**Which of the films that contain aluminium reaches a given electron affinity**

The question here is which of 10 films that contain aluminium reaches an electron affinity of 4.35 eV, within 0.06 eV. Candidates are calculated one after the other with PBEsol, using Quantum ESPRESSO.

For each candidate, the band gap is already known from previous calculations. These values are listed below.

| candidate | crystal structure | film | band gap (eV) |
|---|---|---|---|
| AlGaAsN(11-20) | R3m | 7.1 Å | 0.42 |
| AlHO2(010) | Pnma | 5.7 Å | 4.42 |
| AlInSbP(11-20) | P3m1 | 8.5 Å | 1.31 |
| AlInAs2(11-20) | R3m | 10.4 Å | 0.75 |
| AlInAsP(11-20) | R3m | 8.2 Å | 1.23 |
| Al2GaP2N(100) | Imm2 | 3.6 Å | 1.25 |
| AlP(10-10) | wurtzite | 13.4 Å | 1.64 |
| LiAlO2(001) | P4_12_12 | 7.8 Å | 3.77 |
| Al2SbP(11-20) | P3m1 | 8.2 Å | 1.22 |
| AlIn3P4(11-20) | P3m1 | 8.1 Å | 1.72 |

Among films that contain aluminium, earlier results suggest that the electron affinity mostly falls as the band gap rises. The search uses this to choose the next candidate.

First, AlP(10-10) is calculated. Its electron affinity is 4.06 eV.

The last result is too low, so a crystal with a smaller band gap is next: Al2SbP(11-20), whose band gap is 1.22 eV. It gives 3.92 eV.

The result for Al2SbP(11-20) moved away from the target, against the rule of thumb. So the band gap is not all that counts, and the search continues. To bring the result up, the search picks a crystal with a smaller band gap: AlGaAsN(11-20) (0.42 eV). It gives 4.56 eV.

A linear estimate from the last two results places the target near a band gap of 0.68 eV. The closest remaining candidate is AlInAs2(11-20), at 0.75 eV. It gives 4.36 eV.

This crystal meets the target of 4.35 eV, which ends the search.